**Finding the biaxial strain in the (0001) plane that gives AlGaO3 (R3c) a chosen band gap**

Here the band gap of AlGaO3 (R3c) should come out at 3.4 eV, within 0.1 eV. The unknown is the biaxial strain in the (0001) plane. We search for it with LDA runs in VASP. The available settings are 0, +1.2, +2.4 and +3.6 %. No others can be run.

The first run is at +2.4 %. It gives 3.7 eV. The result lies above the target, and one run gives no direction. So we also run at +1.2 %, which gives 4.0 eV. From the last two runs, a linear estimate gives roughly +3.6 %. The closest setting we can use is +3.6 %. There the value is 3.4 eV. This is within the tolerance, so the search ends.